**Ru (hcp): solving for the biaxial strain in the (10-10) plane at a wanted strain normal to the plane**

Target: strain normal to the plane of Ru (hcp) equal to 0.7 % within 0.1 %, varying biaxial strain in the (10-10) plane. Method r2SCAN, code VASP 6.6.1. Only -1.5, -0.75, +0.75 and +1.5 % can be run, and nothing in between.

First run, at +1.5 %: -0.9 %. Current result: too low. A crystal that is stretched in a plane usually gets thinner across it, so the correction points one way, and +0.75 % is the next run. It gives -0.5 %. The last two runs, joined by a straight line, reach the target at roughly -1.50 %. At -1.5 %, the nearest possible setting, the result is 1.0 %. From a linear estimate the target lies at about -1.05 %, so next is -0.75 %, the closest available. It gives 0.5 %. Neither -1.5 % nor -0.75 % gets within the tolerance, although the two are neighbours and their results enclose 0.7 %. Closest: -0.75 % (0.5 %). If the value varied linearly between them, the target would be reached at about -1.05 %.